# Notes on biaxial strain in the (001) plane and the target mean nearest-neighbour distance of RbCu4Te3 (P4/mmm)

The mean nearest-neighbour distance of RbCu4Te3 (P4/mmm) should come to 2.7210 Å (tolerance 0.0007 Å). The biaxial strain in the (001) plane is varied, and each setting is calculated with PBEsol in VASP. Calculations are limited to 0, +1.5, +3 and +4.5 %.

The first setting tried is 0 %, which gives 2.7126 Å. So far the value is too low. Known from physics: stretching a crystal usually moves its atoms apart. Next run uses +3 % and gives 2.7210 Å. That is within the tolerance of the target, so the search stops here.